Calculations with PBE, performed in the unnamed plane-wave code, are used to find the strain along [010] under uniaxial stress that brings the density of BaSrHf2O6 (P4/mmm) to 7.760 g/cm³ within 0.008 g/cm³. Runs can be carried out at -2, -1, 0, +1 and +2 % and at no other settings.

At 0 %, a value of 7.718 g/cm³ is obtained.
Because stretching a crystal usually lowers its density, and the current value is too low, the search was moved to −1 %. There, 7.755 g/cm³ was obtained.
This is within the tolerance of the target, 7.760 g/cm³, and the search was ended after two runs.